# Searching crystals of space group F-43m that contain oxygen for a desired density of states near the Fermi level

The question here is which of 13 crystals of space group F-43m that contain oxygen has a density of states near the Fermi level of 0.70 states/eV per atom to within 0.04 states/eV per atom. We calculate the density of states near the Fermi level candidate by candidate with PBE, using VASP 6.6.1.

Earlier calculations give the volume per atom for every candidate, as summarised in the following table.

```json
[
  {"candidate": "KCaNbWO6", "volume per atom (Å³)": 12.8},
  {"candidate": "BaSrHfRuO6", "volume per atom (Å³)": 13.5},
  {"candidate": "BaSrDySbO6", "volume per atom (Å³)": 15.2},
  {"candidate": "BaSrHfNbO6", "volume per atom (Å³)": 14.1},
  {"candidate": "BaPbSO6", "volume per atom (Å³)": 15.8},
  {"candidate": "CsSrNbWO6", "volume per atom (Å³)": 13.6},
  {"candidate": "KNbCdWO6", "volume per atom (Å³)": 12.8},
  {"candidate": "K2ZrNiO4", "volume per atom (Å³)": 21.9},
  {"candidate": "SrDyCdSbO6", "volume per atom (Å³)": 14.5},
  {"candidate": "SrCaTiFeO6", "volume per atom (Å³)": 11.3},
  {"candidate": "KMgNbWO6", "volume per atom (Å³)": 12.6},
  {"candidate": "KSrNbWO6", "volume per atom (Å³)": 13.0},
  {"candidate": "TlO4F", "volume per atom (Å³)": 16.8}
]
```

Earlier results for crystals of space group F-43m that contain oxygen show that those with a larger volume per atom mostly have a higher density of states near the Fermi level, and we use this to guide the choice among them.

We begin with BaSrHfRuO6, whose density of states near the Fermi level comes out at 0.27 states/eV per atom. Being below the target, this calls for a candidate with a larger volume per atom. BaSrDySbO6, at 15.2 Å³, gives 0.66 states/eV per atom. The result falls within the tolerance, so this is the crystal the search was after.